### Crystals that contain scandium screened by effective electron mass

This search looks among 12 crystals that contain scandium for an effective electron mass of 0.23 mₑ within 0.04 mₑ. Candidates are taken one by one, and each is calculated with BLYP in SIESTA. The structures were not relaxed with the method used for these calculations. They come from an earlier relaxation with PBE. The table below gives the band gap for each candidate, taken from earlier calculations.

```
candidate,structure,band gap (eV)
YScInN3,P3m1,1.3
ScInN2,P3m1,1.3
ScAlGa2O6,R3,3.4
NaScTi2O6,I-42m,2.1
Sc2AlGaO6,R3,4.1
ScIn2BN4,Pm,1.0
ScAlIn2O6,R3,2.5
ScGaIn3N5,R3m,0.4
NaScSn2O6,I-42m,1.4
ScBO3,R-3c,4.2
ScAlBi2O6,R3,3.0
ScAl2GaO6,Cm,3.5
```

For crystals that contain scandium, earlier results suggest that the effective electron mass is mostly larger where the band gap is larger. We use this as a guide. The first candidate is ScBO3, and its effective electron mass comes out as 1.57 mₑ. The result is too high. Going to a smaller band gap leads us to ScIn2BN4 (band gap 1.0 eV), with a result of 0.20 mₑ. With this result inside the tolerance, the search stops here, after two runs.